**Crystals of space group P2/m that contain nickel screened for minimum optical phonon frequency**

The search looks among 12 crystals of space group P2/m that contain nickel for one with a minimum optical phonon frequency of 83.0 cm⁻¹ ± 2.0 cm⁻¹. Candidates are calculated one by one with MACE-MPA-0 in MACE.

The mean atomic mass of each candidate is known in advance:

\begin{tabular}{lr}
\hline
candidate & mean atomic mass (u) \\
\hline
NiAu2Pt & 161.93 \\
ZnNi2PdSb4 & 97.03 \\
Mn2Fe3Ni5 & 57.09 \\
TiAl8CoNi4 & 39.82 \\
Al2CoNi & 42.90 \\
Fe3Co2Ni & 57.35 \\
Co3NiTe4 & 93.24 \\
Ni2Pt3Ru5 & 120.80 \\
TiNi2MoSi4 & 46.69 \\
Al3In3Ni4 & 66.02 \\
Fe3NiPt3Ir & 125.46 \\
NiPt7 & 178.03 \\
\hline
\end{tabular}

Earlier results for crystals of space group P2/m that contain nickel show that those with a higher mean atomic mass mostly have a lower minimum optical phonon frequency. This guides the choice of candidates. Candidate 1, Mn2Fe3Ni5, yields 111.2 cm⁻¹. To bring the value down, Ni2Pt3Ru5 is chosen for its higher mean atomic mass of 120.80 u. It yields 75.8 cm⁻¹. A linear estimate from the last two results points to a mean atomic mass near 107.84 u. The closest remaining candidate is ZnNi2PdSb4, at 97.03 u, with 56.5 cm⁻¹. Against expectation, ZnNi2PdSb4 moves the result away from the target. The mean atomic mass is therefore not the only factor, and further candidates follow. To bring the value up, Fe3Co2Ni is chosen for its lower mean atomic mass of 57.35 u. It yields 82.3 cm⁻¹. The target of 83.0 cm⁻¹ is reached with Fe3Co2Ni, at 82.3 cm⁻¹, after four runs.